Among 9 crystals of space group I-42m, the one with a mean nearest-neighbour distance of 2.696 Å, within 0.010 Å, was sought by calculating one candidate after another with GFN1-xTB in tblite. The candidates are listed below together with their mean atomic mass, known in advance.

<table>
<tr><th>candidate</th><th>mean atomic mass (u)</th></tr>
<tr><td>SiGe5Sn2</td><td>79</td></tr>
<tr><td>Zr3HfSe8</td><td>90</td></tr>
<tr><td>In4SbAs3</td><td>101</td></tr>
<tr><td>Al4AsP3</td><td>34</td></tr>
<tr><td>CdCu2I4</td><td>107</td></tr>
<tr><td>Ge7Pb</td><td>89</td></tr>
<tr><td>CdAg2I4</td><td>119</td></tr>
<tr><td>Si2GeSn5</td><td>90</td></tr>
<tr><td>Si7Sn</td><td>39</td></tr>
</table>

Among crystals of space group I-42m, a higher mean atomic mass has mostly gone along with a larger mean nearest-neighbour distance in earlier results, which served as a guide in this search.

The search begins with SiGe5Sn2, which gives a mean nearest-neighbour distance of 2.509 Å.

To raise the value, the search moves to a higher mean atomic mass and takes CdAg2I4 (119 u), which gives 2.833 Å.

A linear estimate from the two latest results places the target near a mean atomic mass of 102 u, so In4SbAs3, whose mean atomic mass of 101 u is the closest among those remaining, is next. It gives 2.660 Å.

Drawing a straight line through the last two points gives a mean atomic mass of roughly 105 u for the target, and the nearest remaining candidate, CdCu2I4 (107 u), yields 2.700 Å.

That matches 2.696 Å within the tolerance, so this crystal is the one being looked for.